One by one, 11 sheets that contain indium can be calculated with LDA in CP2K. The question is which of them has a band gap of 0.285 eV, within 0.060 eV.

The following table lists the mean nearest-neighbour distance of the candidates, known from earlier calculations.

| candidate | form | mean nearest-neighbour distance (Å) |
|---|---|---|
| GaIn3Se4 | single layer | 2.551 |
| Ga5InTe6 | 2 layers | 2.555 |
| InSbSe3 | 2 layers | 2.744 |
| GaIn3S4 | single layer | 2.425 |
| ScInSb2Te6 | single layer | 2.886 |
| GaInSe2 | 4 layers | 2.538 |
| InTe | parallel, Te over In | 2.784 |
| GaIn3Te4 | single layer | 2.697 |
| AlGa2In3Se3S3 | single layer | 2.462 |
| InBiSe3 | single layer | 2.740 |
| InBiSb2Te6 | single layer | 2.973 |

The search is guided by earlier results for sheets that contain indium, in which a larger mean nearest-neighbour distance usually came with a smaller band gap.

The first candidate is GaIn3S4, with a band gap of 1.869 eV. The result lies above the target. We move to a crystal with a larger mean nearest-neighbour distance, InTe (2.784 Å), and get 0.983 eV. That is too high, so the next candidate should have a larger mean nearest-neighbour distance: InBiSb2Te6, at 2.973 Å. It gives 0.310 eV. InBiSb2Te6 gives 0.310 eV, close enough to 0.285 eV, and the search is complete after three runs.